### Screening crystals of the CsCl type that contain chlorine by density

Among 9 crystals of the CsCl type that contain chlorine, one with a density of 2.47 g/cm³ is sought, within 0.20 g/cm³. The density comes from r2SCAN runs in the unnamed code, one candidate after the other. Candidates with their known mean atomic mass:

```
candidate  mean atomic mass (u)
AuCl                      116.2
RbCl                       60.5
AgCl                       71.7
LiCl                       21.2
TlCl                      119.9
NiCl                       47.1
KCl                        37.3
NaCl                       29.2
CsCl                       84.2
```

In earlier results for crystals of the CsCl type that contain chlorine, mean atomic mass and density mostly rise together. A candidate with a higher mean atomic mass is therefore expected to have a higher density.

First: RbCl. Result: 3.30 g/cm³.

The result exceeds the target, so a crystal with a lower mean atomic mass follows. NiCl, with 47.1 u, gives 5.46 g/cm³.

The result for NiCl moved away from the target, against the rule of thumb. So the mean atomic mass is not all that counts. The search continues. Since the value is too high, LiCl is tried next for its lower mean atomic mass of 21.2 u. It gives 2.01 g/cm³.

Linear estimate: a mean atomic mass of about 24.7 u. Nearest remaining candidate: NaCl, at 29.2 u. Result: 2.34 g/cm³.

This is the crystal that was looked for, so the search ends.